Search over biaxial strain in the (010) plane for a chosen volume per atom of NiAg2Pd (Pmmm)

The task is to find the biaxial strain in the (010) plane at which the volume per atom of NiAg2Pd (Pmmm) reaches 16.031 Å³, within 0.010 Å³. Calculations with RPBE in VASP 6.6.1 answer this. Calculations are available only at -0.8, 0, +0.8 and +1.6 %.

At 0 %, the first run gives 15.991 Å³. A result that is too low calls for a change of setting. The change is chosen because stretching a crystal usually gives it more volume. +1.6 % is taken next. It yields 16.102 Å³.

By a straight line through the last two results, the target lies at about +0.58 %. Of the available settings, +0.8 % is nearest. It yields 16.053 Å³. Settings 0 % and +0.8 % are neighbours. One result lies above 16.031 Å³, the other below it. Both are outside the tolerance. The closer result belongs to +0.8 % and is 16.053 Å³. A linear estimate places the target at about +0.52 %.